The mean nearest-neighbour distance of crystals that contain germanium: a search for a set value

The task is to find a crystal with a mean nearest-neighbour distance of 2.48 Å, within 0.02 Å. There are 12 crystals that contain germanium to choose from. We calculate them one by one with PBEsol in VASP 6.6.1. The known values of the mean atomic mass are these:

```
candidate,structure,mean atomic mass (u)
Zr3HfPt4Ge4,P-43m,126.9
Ge3As4,P31c,73.9
Ti3Ir3Si2Ge,P-62m,94.3
Ge7Se4S3,R3m,65.7
GePbBi2Te5,P1,148.4
NbAlSiGeO8,I-4m2,29.0
LaPd2Ge2,I4/mmm,99.4
Ni4SiGe3,Cm,60.1
Si5Ge6Sn,Pmm2,57.9
CdGeAs4C2,P-6m2,63.6
Cu2GeSe3,Imm2,72.8
V3GeN,Cmcm,47.9
```

The mean atomic mass helps us here. In earlier results for crystals that contain germanium, crystals with a higher mean atomic mass mostly also had a larger mean nearest-neighbour distance.

We begin with Ni4SiGe3 and obtain 2.37 Å. The value is below the target. Next comes Cu2GeSe3, whose mean atomic mass is higher at 72.8 u. The result is 2.37 Å. This lies below the target. So we move to a higher mean atomic mass. Ti3Ir3Si2Ge has 94.3 u and gives 2.49 Å. It is within the tolerance, so the search ends with this crystal.